Here I determine the share of Ge replaced by Zr at which HfSi2Ge3N8 (Pm) reaches a lattice parameter b of 3.189 Å, within 0.010 Å, by calculation with PET-OMat-S+D3(BJ) in UPET. Only the following settings can be computed: 0, 33.3, 66.7 and 100 %.

Starting at 0 %, I get 3.084 Å.
I began with the setting at the end of the range. The value there is too low, so the remaining candidates all lie on one side, and I continue with 33.3 %, which gives 3.129 Å.
From the last two points, a straight line gives roughly 78 %. The closest setting I can use is 66.7 %, and it gives 3.188 Å.
The result lies within the tolerance, and I end the search.